We search 13 crystals that contain molybdenum for a formation energy of -0.25 eV/atom, within 0.05 eV/atom, using PET-OMat-S calculations in UPET 0.3.1, one candidate after another. Known from earlier calculations, the mean nearest-neighbour distance of each candidate is given in the following table.

| candidate | mean nearest-neighbour distance (Å) |
|---|---|
| TiTaNbMo3 (Cmm2) | 2.728 |
| HfWMo2N2 (P4mm) | 2.175 |
| NbMo2Ge6 (C222) | 2.647 |
| Ba2CeMoS6 (P4/mmm) | 2.680 |
| Ta2NbMoP4 (P3m1) | 2.517 |
| MnMo3 (R-3m) | 2.662 |
| Rh3Mo (P6_3/mmc) | 2.697 |
| ZrTi2Mo2N5 (C2/m) | 2.086 |
| W3MoSi6Ge2 (C2/m) | 2.625 |
| Ta2WMo3C3N3 (P31m) | 2.173 |
| HfMoN2 (P3m1) | 2.233 |
| AlMoN2 (P6_3/mmc) | 2.101 |
| ReMo (R-3m) | 2.786 |

To pick the next candidate, we use a trend seen in earlier results for crystals that contain molybdenum: a larger mean nearest-neighbour distance mostly comes with a higher formation energy.

Starting with HfWMo2N2, the result is -0.63 eV/atom.

That is too low, so the next candidate should have a larger mean nearest-neighbour distance: Ta2NbMoP4, with 2.517 Å. It gives -0.86 eV/atom.

Contrary to the rule of thumb, the result for Ta2NbMoP4 lies further from the target, which shows that mean nearest-neighbour distance is not all that matters. We carry on. With the value below the target, ReMo is chosen for its larger mean nearest-neighbour distance of 2.786 Å. It yields 0.20 eV/atom.

The last two results, joined by a straight line, point to a mean nearest-neighbour distance of about 2.672 Å. Of those left, Ba2CeMoS6 with 2.680 Å is nearest. It yields -1.40 eV/atom.

A straight line through the last two results puts the target at a mean nearest-neighbour distance of about 2.756 Å. Among the candidates left, TiTaNbMo3 comes nearest (2.728 Å), and it gives -0.07 eV/atom.

From a linear estimate based on the last two results, the target lies near a mean nearest-neighbour distance of 2.722 Å. We take Rh3Mo (2.697 Å) and get -0.27 eV/atom.

The search among the candidates therefore ends with this crystal, whose result lies within the tolerance.